Which of these 11 crystals that contain antimony comes to a volume per atom of 27.48 Å³ within 0.30 Å³? Candidates are taken one at a time, with LDA calculations in CP2K. Known values of mean atomic mass for all candidates:

| candidate | structure | mean atomic mass (u) |
|---|---|---|
| Al2In2Sb3As | Amm2 | 90.5 |
| Al2GaB3Sb6 | P3m1 | 73.9 |
| InSbTe2Se | P2_1/m | 114.2 |
| AlIn2SbAs2 | I-4m2 | 88.0 |
| Cs2AgSbCl6 | Fm-3m | 70.8 |
| Hg3Sb2 | Pn-3m | 169.1 |
| AlSb | Pa-3 | 74.4 |
| In8Sb3As4N | P3m1 | 99.8 |
| GeSnSb2Te5 | Cm | 119.2 |
| Al3GaSb2As2 | Pm | 68.0 |
| B8Sb3As4N | P3m1 | 47.8 |

For crystals that contain antimony, earlier data show a larger volume per atom mostly accompanying a higher mean atomic mass. That trend informs which candidate comes next. We begin with Hg3Sb2. Its volume per atom is calculated as 30.13 Å³. As the result is above the target, the next candidate should have a lower mean atomic mass. GeSnSb2Te5, at 119.2 u, comes out at 30.86 Å³. The rule of thumb fails for GeSnSb2Te5, whose result is further off than before. So more than mean atomic mass is at work here. Carrying on. As the result is above the target, the next candidate should have a lower mean atomic mass. Al2In2Sb3As, at 90.5 u, comes out at 29.35 Å³. Linear estimate from the last two results: a mean atomic mass of about 55.0 u. The closest remaining candidate is B8Sb3As4N, at 47.8 u, which gives 13.97 Å³. By a linear estimate the target sits at a mean atomic mass of about 85.3 u, so the next candidate is AlIn2SbAs2, with 88.0 u, the nearest of those left. Result: 27.57 Å³. That matches the target of 27.48 Å³. Search closed after five runs.